Which biaxial strain in the (0001) plane gives CoIr (R-3m) a density of 17.38 g/cm³ within 0.03 g/cm³? Calculations with PBEsol in VASP 6.6.1 answer this. The accessible settings are limited to -2.4, -1.6, -0.8 and 0 %.

The search begins at 0 %, with a result of 16.76 g/cm³. The search moves to -1.6 %, because the value is too low and stretching a crystal usually lowers its density. The result there is 17.17 g/cm³. A straight line through the two latest results crosses the target at roughly -2.42 %. With -2.4 % as the nearest available setting, the run gives 17.38 g/cm³. With the result this close to 17.38 g/cm³, within the tolerance, no further runs are needed. The search took three runs.